# Tuning the volume per atom of BeO (wurtzite) by uniaxial strain along y

Goal: a volume per atom of 6.91 Å³ for BeO (wurtzite), within 0.02 Å³, by choice of uniaxial strain along y. The runs are done with r2SCAN in the unnamed code. The calculations can be set up for the following settings and no others: -5.69, -3.33, 0 and +0.87 %.

We start at 0 % and obtain 6.85 Å³.

It is known that stretching a crystal usually gives it more volume. The value so far is too low, so the next run uses +0.87 %, with a result of 6.91 Å³.

The result lies within the tolerance, and the target of 6.91 Å³ is met after two runs.